Using CHGNet 0.3.0 in the chgnet package, we look for the biaxial strain in the (001) plane that brings the mean nearest-neighbour distance of KNbO3 (cubic perovskite) to 2.202 Å, with a tolerance of 0.002 Å. The available settings are limited to -2, -1, 0, +1 and +2 %.

Starting at -1 %, the result is 2.181 Å.

Our current value is too low, and stretching a crystal usually moves its atoms apart. The search therefore moves to +1 %, which gives 2.203 Å.

This is close enough to the target, and no further runs are needed.